Matching the density of HgTe (zinc blende) to a goal through the share of Te replaced by S

At what share of Te replaced by S does the density of HgTe (zinc blende) come to 7.613 g/cm³, within 0.010 g/cm³? Calculations with PBEsol in the unnamed code answer this. The available settings are limited to 0, 25, 50, 75 and 100 %.

We start at 25 % and get 7.880 g/cm³. Too high so far. To see which way the value moves, we make a second run at 50 %, which gives 7.829 g/cm³. The change helped but fell short, so we continue in the same direction to 100 %, which yields 7.616 g/cm³. This is close enough to the target, and no further runs are needed.

For reference, here are all of these runs again, in the order they were carried out.

| share replaced (%) | density (g/cm³) |
|---|---|
| 25 | 7.880 |
| 50 | 7.829 |
| 100 | 7.616 |